## Selection of crystals of space group C2 by band gap

Among 13 crystals of space group C2, one with a band gap of 1.37 eV, within 0.20 eV, was sought. Each candidate was calculated in turn with HSE06 in the unnamed code. The crystal structures had been relaxed with PBE before these calculations.

The following table lists the mean atomic mass of each candidate, which was known before any calculation.

| candidate | mean atomic mass (u) |
|---|---|
| Si2SnO6 | 30.10 |
| ScInSi2O7 | 29.81 |
| CsVAs2Te7 | 111.54 |
| V2MnNiO7 | 29.77 |
| ScAlSi2O7 | 21.83 |
| CsMnAs2Te7 | 111.90 |
| ScB3O6 | 17.34 |
| Si3GeO8 | 23.74 |
| MgZn3Cd2O6 | 45.10 |
| YScN2 | 40.47 |
| ZnHg2Te3 | 141.56 |
| Y3ScAl2N6 | 37.47 |
| Y2Sc3AlN6 | 35.31 |

Earlier results for crystals of space group C2 showed that those with a higher mean atomic mass mostly had a smaller band gap. This guided the choice of candidates.

The search started from V2MnNiO7, which gave 1.61 eV.

Since the value was too high, Y2Sc3AlN6 was calculated next, as its mean atomic mass of 35.31 u was higher. The result was 1.49 eV.

With this, the crystal matching 1.37 eV had been found, after two runs.